Matching a wanted transverse speed of sound within crystals of two elements

Among 10 crystals of two elements, one is sought whose transverse speed of sound is 1.67 km/s within 0.20 km/s. Calculations with LDA in CP2K 2026.2 are run on one candidate after another. Earlier calculations give the volume per atom for each candidate:

```
candidate           volume per atom (Å³)
Ni3Si (Cu3Au type)                10.066
CdSe (zinc blende)                27.535
AlP (wurtzite)                    20.009
AlN (wurtzite)                    10.146
CdTe (R3m)                        33.567
VB (rock salt)                     9.316
ScBi (rock salt)                  25.327
HgS (zinc blende)                 24.792
As3P (R-3m)                       19.458
SbAs3 (Pm)                        22.870
```

We can use a trend seen before in crystals of two elements: a larger volume per atom mostly comes with a lower transverse speed of sound. It points to the next candidate.

1. The first candidate is SbAs3. Its transverse speed of sound comes out at 2.25 km/s.
2. That is above the target. A crystal with a larger volume per atom should help, so ScBi (25.327 Å³) is next, giving 2.11 km/s.
3. Drawing a straight line through the last two results, the target should lie near a volume per atom of 33.049 Å³. The closest remaining candidate is CdTe (33.567 Å³), which gave 1.59 km/s.

That fits the target of 1.67 km/s. The crystal is found after three runs.